The question is which of 9 crystals of space group P2_1/c has a minimum direct gap of 2.04 eV, within 0.09 eV. The minimum direct gap is calculated one candidate at a time with vdW-DF3-opt2 in Quantum ESPRESSO.

Earlier calculations provide one volume per atom per candidate. The table lists these values.

```
candidate  volume per atom (Å³)
H4C5                      9.068
C5Cl4                    17.475
HfSe2                    22.785
HfO2                     11.516
HgH6C2                   10.710
CdH6C2                   10.325
C5Br4                    20.800
MgH6C2                    8.397
C5F4                     11.838
```

Among crystals of space group P2_1/c, a larger volume per atom mostly goes with a smaller minimum direct gap. The search uses this rule to choose the next candidate.

The search begins with HgH6C2, which gives a minimum direct gap of 4.13 eV. Too high, so we move to a larger volume per atom. The candidate is C5Br4, at 20.800 Å³. The calculation yields 1.79 eV. Too low, so we move to a smaller volume per atom. The candidate is C5Cl4, at 17.475 Å³. The calculation yields 2.07 eV. This crystal meets the requirement. The search ends after three runs.